Searching crystals of space group P-6m2 that contain antimony for one with the wanted Fermi velocity

I went looking among 8 crystals of space group P-6m2 that contain antimony for one with a Fermi velocity of 6.12 ×10⁵ m/s (tolerance 0.20 ×10⁵ m/s), running SIESTA with vdW-DF-cx on one candidate after another.

Here are the candidates with their mean atomic mass, which I had beforehand:

| candidate | mean atomic mass (u) |
|---|---|
| InCo2Sb | 88.6 |
| Pd2BiSb | 135.9 |
| Cu2SnSb | 91.9 |
| Cu2AgSb | 89.2 |
| InCu2Sb | 90.9 |
| InAu2Sb | 157.6 |
| BSbN2 | 40.1 |
| InNi2Sb | 88.5 |

From what we already know about crystals of space group P-6m2 that contain antimony, a higher Fermi velocity usually comes with a higher mean atomic mass. That guided the next pick.

I began with BSbN2 and found a Fermi velocity of 3.42 ×10⁵ m/s.

As the last result was too low, the search moved to a higher mean atomic mass and took InNi2Sb (88.5 u), giving 6.22 ×10⁵ m/s.

So this one fits, and I did not need to look further.